The thickness of a film with (100) faces at which NiCu2 (C2/m) reaches a target mean nearest-neighbour distance

We look for the thickness of a film with (100) faces at which the mean nearest-neighbour distance of NiCu2 (C2/m) reaches 2.4633 Å within 0.0030 Å, and answer this with SevenNet-l3i5 calculations in SevenNet. Calculations are possible at 3.8, 7.6, 11.4 and 15.2 Å and at no intermediate or further settings.

We start at 3.8 Å and obtain 2.4026 Å. A first result below the target at the outermost setting leaves only one direction open. The search therefore turns to 11.4 Å and finds 2.4563 Å. The last step goes the right way but not far enough, so we continue to 15.2 Å and obtain 2.4647 Å. With this value inside the tolerance, no further run is needed.

All runs discussed above appear below, listed in the order in which they ran.

```
thickness (Å)	mean nearest-neighbour distance (Å)
3.8	2.4026
11.4	2.4563
15.2	2.4647
```